For Hf2Ti3C2N3 (Imm2), the biaxial strain in the (001) plane giving a density of 8.43 g/cm³ within 0.02 g/cm³ is searched for, using PBE as implemented in Quantum ESPRESSO 7.5. The settings considered here are restricted to -1, 0, +1 and +2 %.

Starting at 0 %, the calculation gives 8.70 g/cm³.

It is known that stretching a crystal usually lowers its density. With the current value too high, the calculation was therefore repeated at +2 %, which yielded 8.44 g/cm³.

This lies within the tolerance, and the search was concluded after two runs.